The aim is to find, among 14 crystals of space group Immm, a crystal whose longitudinal speed of sound is 4.421 km/s within 0.200 km/s. Each candidate is calculated in turn with MACE-MPA-0 in MACE 0.3.16.

Known for all candidates is the mean atomic mass, listed here:

| candidate | mean atomic mass (u) |
|---|---|
| K2MgO2 | 26.9 |
| Ir3WO8 | 74.0 |
| Cu4Pt | 89.9 |
| CoNi2Ge6 | 68.0 |
| Fe3Pd | 68.5 |
| Sc2AlSi2 | 34.6 |
| Y2TaNbO8 | 48.3 |
| Mg4ZnO5 | 24.3 |
| YScB4 | 29.5 |
| Co3Cu2 | 60.8 |
| AgAuBi2 | 180.7 |
| Ti4VCN4 | 31.0 |
| Al2InFe3Co6 | 57.5 |
| Mg2NiO3 | 25.9 |

For crystals of space group Immm, earlier results show that the longitudinal speed of sound is mostly lower when the mean atomic mass is higher, so the next candidate is chosen with that in mind.

Calculated first, Co3Cu2 gives a longitudinal speed of sound of 5.568 km/s. That lies above the target. Choosing a higher mean atomic mass leads to Cu4Pt, at 89.9 u, which gives 4.442 km/s. Its result matches the target of 4.421 km/s within the tolerance, and the search stops after two runs.